## Search among crystals of two elements for a given entropy at 298 K

This search covers 12 crystals of two elements. It seeks an entropy at 298 K of 21.22 J/(K·mol of atoms) (tolerance 1.00 J/(K·mol of atoms)) and calculates it with PET-OMAD-S in UPET 0.3.1 for one candidate at a time. Known volume per atom of the candidates, from earlier calculations, is listed below.

```
candidate    structure  volume per atom (Å³)
Cu2Pt      cubic Laves                12.406
SrCd         CsCl type                31.209
PdO           P4_2/mmc                12.311
ZrAu2           I4/mmm                18.210
ZnTe          wurtzite                28.019
Pt3Ir       Cu3Au type                14.763
PdRh            P4/mmm                13.986
Pd3Ir       Cu3Au type                14.312
ZnRh         CsCl type                13.112
TiAl3           I4/mmm                15.597
ZrH2            I4/mmm                 8.927
SrPd              Cmcm                26.186
```

Earlier results show a pattern for crystals of two elements. Those with a larger volume per atom mostly also have a higher entropy at 298 K, which guides the next pick.

The first candidate is TiAl3. Its entropy at 298 K comes out at 22.81 J/(K·mol of atoms). That is too high, so a crystal with a smaller volume per atom is next: Pt3Ir, at 14.763 Å³. It gives 38.38 J/(K·mol of atoms). Against the rule of thumb, Pt3Ir moved the result away from the target, so volume per atom alone does not decide. The search continues. Since the value is too high, we choose ZrH2, with a smaller volume per atom of 8.927 Å³, and obtain 11.71 J/(K·mol of atoms). Joining the last two results by a straight line points to a volume per atom of about 11.008 Å³. Among the rest, PdO, at 12.311 Å³, is closest. Its result is 20.80 J/(K·mol of atoms). The match to 21.22 J/(K·mol of atoms) identifies this crystal as the one sought. Four runs were made in all.